Log: mean nearest-neighbour distance of NiIrSi4 (R-3m) as a function of strain along [0001] under uniaxial stress

Goal: a mean nearest-neighbour distance of 2.359 Å for NiIrSi4 (R-3m), within 0.001 Å, by tuning the strain along [0001] under uniaxial stress. Calculations: r2SCAN in VASP 6.6.1. For this, I am restricted to runs at -0.8, 0, +0.8 and +1.6 %.

I started at 0 % and got 2.362 Å. The current value is too high, and stretching a crystal usually moves its atoms apart. That points me to -0.8 %, which came out at 2.359 Å. This is within tolerance, so the search ends after two runs.